Finding a target mean nearest-neighbour distance among crystals of four elements

Among 12 crystals of four elements, which one has a mean nearest-neighbour distance of 2.485 Å, within 0.030 Å? I find out with PBEsol calculations in VASP 6.6.1, one crystal at a time. For each candidate I already have the mean atomic mass, shown in the table below.

\begin{tabular}{lrr}
\hline
candidate & structure & mean atomic mass (u) \\
\hline
Li2V3MnO8 & R3m & 25.0 \\
CaHf2SnO6 & Amm2 & 61.2 \\
Cr2GaCuSe6 & R3 & 71.1 \\
AlFe2BiO6 & R3 & 44.4 \\
HfNb2VN4 & Pmm2 & 58.9 \\
Ca2TiGeO6 & P4/mmm & 29.7 \\
RbVCuN2 & P-4m2 & 45.6 \\
Zn2SnPbAs4 & Ama2 & 94.5 \\
MgZn3Se2S2 & Cm & 55.3 \\
RbSn2AsBr2 & P-6m2 & 92.9 \\
ZnNiAuPd & P4\_222 & 106.9 \\
K2YTe2F & Cmmm & 73.5 \\
\hline
\end{tabular}

In earlier results for crystals of four elements, the mean atomic mass and the mean nearest-neighbour distance mostly rise together: a higher mean atomic mass usually means a larger mean nearest-neighbour distance. I let this guide the search.

I start with ZnNiAuPd. The calculation gives 2.594 Å. The result is above the target. I therefore choose Zn2SnPbAs4, with a lower mean atomic mass of 94.5 u, and get 2.503 Å. It matches the target of 2.485 Å within the tolerance, so this is the crystal I was looking for.